This search finds the biaxial strain in the (110) plane that brings the volume per atom of InP (zinc blende) to 26.7 Å³, with a tolerance of 0.1 Å³. All runs were done with PBE in GPAW. Keep in mind that the calculations are available at -1.2, 0, +1.2 and +2.4 % and at no other settings.

The first run, at 0 %, gives 26.3 Å³.

The current value is too low, and stretching a crystal usually gives it more volume. This points to +1.2 % as the next setting. The run gives 26.7 Å³.

This is acceptably close to the target of 26.7 Å³, so the search is complete.